I looked for the share of Cl replaced by I that brings the mean nearest-neighbour distance of BaCl2 (Pnma) to 3.09 Å, within 0.01 Å, using PET-OMAD-S in UPET 0.3.1 and trying one setting after another. Runs are possible only at 0, 12.5, 62.5, 87.5 and 100 %, so that is the set of settings to choose from.

At 100 %, the first calculation came out at 3.47 Å. Because the run at the end of the range already gave too high a value, the remaining candidates all lay on one side of it. Of those, 62.5 % was next, and it gave 3.23 Å. The value moved toward the target without reaching it, so the next run was at 0 %, further in the same direction, and came out at 3.09 Å. Since this lies within the tolerance, the search was complete after three runs.